### Setting the pressure for a given lattice parameter a of Ge9Sn (Imm2)

The question is at which pressure the lattice parameter a of Ge9Sn (Imm2) reaches 4.0497 Å, within 0.0050 Å. It is answered by GFN1-xTB calculations in tblite. The runs are restricted to 0, 2, 4 and 6 GPa.

At 2 GPa, a value of 4.1099 Å is found in the first run. Because pressure usually shortens the lattice parameters, a value that is too high indicates on which side the next setting should lie. The setting 6 GPa was taken and yielded 4.0491 Å. The target of 4.0497 Å is reached within the tolerance. No further settings were tried.